## The volume per atom of SrLi2Ta2O7 (I4/mmm) as the biaxial strain in the (001) plane is varied

Using SevenNet-l3i5 in SevenNet, we searched for the biaxial strain in the (001) plane at which SrLi2Ta2O7 (I4/mmm) has a volume per atom of 12.263 Å³, within 0.020 Å³. Only -1.2, 0, +1.2 and +2.4 % are available as settings for the runs.

Starting at +2.4 %, we obtain 12.500 Å³. It is known that stretching a crystal usually gives it more volume. The result so far was too high, so the next setting was +1.2 %. This gave 12.383 Å³. The linear estimate is 0.0 %. The nearest setting we can use is 0 %. It gives 12.268 Å³. This meets the target within the tolerance. The search required three runs.

All runs described above are collected in the following table, in order.

```
strain (%)	volume per atom (Å³)
2.4	12.500
1.2	12.383
0	12.268
```